# Effect of biaxial strain in the (110) plane on the density of SiGe2 (I-4m2)

Calculations with Tersoff, performed in LAMMPS, are used to determine the biaxial strain in the (110) plane at which SiGe2 (I-4m2) attains a density of 4.475 g/cm³, within 0.010 g/cm³. Results may be obtained at -2, -1, 0, +1 and +2 %, but not at intermediate or other settings.

Starting at 0 %, the calculation gives 4.419 g/cm³. At this stage the result was too low. It is known that stretching a crystal usually lowers its density. Accordingly, the search moved to −2 %, where the calculated value was 4.531 g/cm³. The straight line through the two most recent points crosses the target at about −1.0 %. A run at −1 %, the nearest available setting, gives 4.475 g/cm³. This satisfies the tolerance. In total the search comprised three runs.

The runs described above are listed in the following table in the order in which they were carried out.

<table>
<tr><th>strain (%)</th><th>density (g/cm³)</th></tr>
<tr><td>0</td><td>4.419</td></tr>
<tr><td>−2</td><td>4.531</td></tr>
<tr><td>−1</td><td>4.475</td></tr>
</table>